The task is to find, among 8 crystals that contain tin, a crystal with a band gap of 4.1 eV to within 0.2 eV. Each candidate is calculated in turn with PBE in CP2K 2026.2. All structures had previously been relaxed with r2SCAN, a different method from the one used for the properties. For each candidate, the mean atomic mass is already available, as shown in the following table.

| candidate | structure | mean atomic mass (u) |
|---|---|---|
| SrHf2SnO6 | Amm2 | 65.93 |
| NbSnPb2O6 | P4/mmm | 72.20 |
| NaLaHfSnO6 | F-43m | 55.51 |
| ScAuSn | half-Heusler | 120.21 |
| Al6AuSn | P4/nmm | 59.70 |
| SrCaZrSnO6 | F-43m | 43.36 |
| Zn2SiSnO6 | R3 | 37.35 |
| CeNiSn | P6_3/mmc | 105.84 |

For crystals that contain tin, earlier results indicate that the band gap is mostly smaller where the mean atomic mass is higher, and the search made use of this.

1. We begin with SrHf2SnO6, which gives 3.5 eV.
2. This is too low, so a crystal with a lower mean atomic mass comes next: NaLaHfSnO6, whose mean atomic mass is 55.51 u. It gives 3.8 eV.
3. The straight line through the last two points reaches the target at a mean atomic mass near 45.09 u, and SrCaZrSnO6, whose mean atomic mass of 43.36 u is closest among those left, yields 4.0 eV.

The search thus ends with this crystal as the one that was sought.